Looking through crystals that contain indium for a given formation energy

So here's the problem: of 12 crystals that contain indium, which one has a formation energy of -0.3391 eV/atom, to within 0.0500 eV/atom? We'll compute the formation energy one candidate at a time, with PBEsol in Quantum ESPRESSO 7.5.

We can start from what earlier calculations tell us, namely the volume per atom of each candidate:

| candidate | volume per atom (Å³) |
|---|---|
| Y2Sc2InN5 (Immm) | 12.741 |
| GaInSbAs (Pmm2) | 28.311 |
| InSe (Pnma) | 25.507 |
| Sc2Al2InN5 (Imm2) | 10.350 |
| Sc3AlInN5 (Imm2) | 10.912 |
| Ga3In2As5 (C2) | 24.788 |
| InBO3 (R-3c) | 10.444 |
| Al2GaInSe6 (P1) | 25.506 |
| Al2In3N5 (Imm2) | 13.220 |
| Al2GaInN4 (Pm) | 11.858 |
| Al3GaInB3N8 (Pm) | 9.240 |
| Ga4InSb5 (Cm) | 29.593 |

Earlier results for crystals that contain indium show that those with a larger volume per atom mostly have a higher formation energy. That gives us a way to choose the next candidate. The first candidate is InBO3, which gives -2.1332 eV/atom. Since that's too low, we look for a larger volume per atom. For Ga4InSb5 the volume per atom is 29.593 Å³, and the result is -0.1065 eV/atom. Using a straight line through the two latest results, we'd want a volume per atom of about 27.395 Å³. Among those left, GaInSbAs is nearest at 28.311 Å³, and its result is -0.1367 eV/atom. We're over the target, so the next candidate should have a smaller volume per atom. InSe has 25.507 Å³, and it comes out at -0.3625 eV/atom. This is close enough to the target of -0.3391 eV/atom, so the search can stop with this crystal.